The aim is the pressure at which Ta2Al (P4_2/mnm) has a volume per atom of 15.86 Å³, to within 0.04 Å³. Calculations use PET-OMAD-S in UPET. Runs are restricted to 0, 2.5, 5, 7.5 and 10 GPa, and the search is confined to these settings.

A first run at 2.5 GPa yields 16.46 Å³. It is known that pressure lowers the volume per atom. Because the current value is too high, the next run used 7.5 GPa and obtained 16.03 Å³. The last two runs, joined by a straight line, point to about 9.5 GPa. At 10 GPa, the nearest available setting, the result is 15.84 Å³. Since the result is within the tolerance, the search ends.